Determination of the biaxial strain in the (10-10) plane that sets the band gap of Si3Ge3N8 (R3)

This search looks for the biaxial strain in the (10-10) plane that gives Si3Ge3N8 (R3) a band gap of 2.620 eV, allowing 0.030 eV. All runs are done in GPAW with PBEsol. Only the settings -1, 0, +1 and +2 % are accessible to the calculations.

At 0 %, the first calculation yields 3.085 eV. Above target. To find the direction, the next run is made at +2 %, which gives 2.638 eV. The result matches 2.620 eV within the tolerance. The search ends here.